# Looking through films that contain germanium for the required work function

I have 12 films that contain germanium to choose from, and I want one with a work function of 3.862 eV within 0.030 eV. I compute the work function for one candidate at a time, with PBEsol in CP2K. Here are the known values of the mean nearest-neighbour distance for the candidates, taken from earlier calculations.

```
candidate	crystal structure	film	mean nearest-neighbour distance (Å)
HfNiGe2(100)	Pmn2_1	7.8 Å	2.4821
NiGe(100)	Pnma	10.6 Å	2.3659
IrGe(001)	–	9 Å, Ge at the surface	2.4692
YGe(010)	Cmcm	16.1 Å	2.8383
NiPdSiGe(110)	Pmm2	4.6 Å	2.4394
NiPdGe2(100)	Pmn2_1	7.0 Å	2.3880
GeC3N4(010)	–	11 Å, Ge at the surface	1.5004
HfTiGe2(010)	P2_1/m	5.7 Å	2.5968
Si3Ge4Sn2C(010)	Imm2	4.0 Å	2.4432
IrGeP(100)	Pmn2_1	10.1 Å	2.3462
PdGe(001)	Pnma	6.3 Å	2.4936
PtIrGe2(100)	Pmn2_1	7.4 Å	2.4637
```

For films that contain germanium, the work function is mostly smaller where the mean nearest-neighbour distance is larger, according to earlier results. This guided my choice.

Starting with HfNiGe2(100), I get 4.175 eV for the work function. Since the result is too high, I moved to HfTiGe2(010), whose mean nearest-neighbour distance is larger at 2.5968 Å. The result is 3.879 eV. With this result, I have found the crystal I was looking for, after two runs.